We look for the biaxial strain in the (001) plane that brings the volume per atom of RbMnF3 (cubic perovskite) to 14.27 Å³ (tolerance 0.04 Å³), calculating with PBEsol in GPAW. Runs are restricted to -4.5, -3, -1.5 and 0 %, and no other settings can be requested.

We start at 0 % and obtain 15.08 Å³. The current result is too high, and stretching a crystal usually gives it more volume. The search therefore moves to -3 % and obtains 14.54 Å³. From a linear estimate the target lies at about -4.5 %. Running at the nearest setting, -4.5 %, yields 14.29 Å³. That is close enough to the target of 14.27 Å³, and no further runs are needed.